### Setting the lattice parameter a of VInSnC (P3m1) by pressure

At what pressure does the lattice parameter a of VInSnC (P3m1) reach 3.440 Å, within 0.004 Å? Calculations with PBE in GPAW answer this. Runs are possible only at 0, 0.5, 1, 1.5 and 2 GPa.

A first calculation at 1 GPa gives 3.459 Å.
The value so far is too high. Since pressure usually shortens the lattice parameters, the next setting is 2 GPa. It gives 3.426 Å.
By a linear estimate, the target lies at about 1.58 GPa. The closest available setting is 1.5 GPa, and it gives 3.442 Å.
This is within the tolerance. The search ends.